This page follows a search among 11 crystals that contain lead for an effective hole mass of 0.33 mₑ, within 0.03 mₑ. Each candidate gets its own PBEsol calculation in VASP.

Previous calculations supply the minimum direct gap for all candidates. We list them here.

```
candidate          structure  minimum direct gap (eV)
CdPbS2O6                  Pm                    3.188
Pb2TeS5                 C2/c                    0.819
CsRbPb2Br6            P4/mmm                    1.420
YNbPb2O6                Amm2                    3.026
KPbF3       cubic perovskite                    2.845
ZnPb3SeS3                 Pm                    1.263
Cs2GePbI6              Fm-3m                    0.740
TaPbNO2               P4/mmm                    0.526
CsPbF3                   R3c                    3.287
HfTiPb2O6               P4/m                    2.068
Sr2HfPbO6               Amm2                    1.356
```

For crystals that contain lead, earlier results link a larger minimum direct gap to a larger effective hole mass in most cases, and we pick candidates accordingly.

Our first calculation, for Pb2TeS5, yields 0.42 mₑ.

This is too high, so we move to a crystal with a smaller minimum direct gap: TaPbNO2, with 0.526 eV. It gives 0.30 mₑ.

This crystal meets the target of 0.33 mₑ, so the search ends after two runs.